# Finding the pressure that gives GeO2 (rutile) the isotopically pure lattice thermal conductivity at 300 K we want

At which pressure does GeO2 (rutile) reach an isotopically pure lattice thermal conductivity at 300 K of 48 W/(m K), within 1 W/(m K)? We answer that by running PET-OMAD-S calculations in UPET. The runs are limited to 0, 3, 6 and 9 GPa, with nothing in between.

We start at 0 GPa and get 43 W/(m K).

Here the first run already used the outermost setting and landed too low. With only one side left to try, we take 6 GPa, and the result is 52 W/(m K).

If you draw a straight line through the last two points, it reaches the target near 3.3 GPa. So we go to 3 GPa, the closest available, and get 48 W/(m K).

That's within the tolerance of the target, so we can stop here.